Which of 9 crystals that contain tin has an effective hole mass of 1.90 mₑ, within 0.10 mₑ, is determined by calculating the effective hole mass of one candidate at a time with mBJ in VASP. The crystal structures had been relaxed beforehand with PBEsol.

The table below lists the minimum direct gap of each candidate, taken from earlier calculations.

| candidate | minimum direct gap (eV) |
|---|---|
| Sr2TiSnS6 (P-3m1) | 0.9 |
| SiSn3O8 (R-3) | 2.7 |
| Si2SnPbO8 (Imm2) | 2.5 |
| Na2WSnO6 (R-3) | 3.9 |
| HfSnPb2O6 (I4mm) | 3.8 |
| Zn2CdSnO4 (Imm2) | 2.5 |
| Mg2SiSnN4 (I-4) | 3.6 |
| HfSi2SnO8 (Immm) | 4.0 |
| Sn2Sb2O7 (P2_1/c) | 2.7 |

The selection relies on a trend seen in earlier results for crystals that contain tin: a larger minimum direct gap mostly accompanies a larger effective hole mass.

1. The first calculation, for Mg2SiSnN4, gives 1.28 mₑ.
2. Since the value falls short of the target, the search moves to a larger minimum direct gap and takes HfSi2SnO8 (4.0 eV). Its result is 1.87 mₑ.

The value is within the tolerance of the target, so this is the crystal that was looked for, and two runs were needed.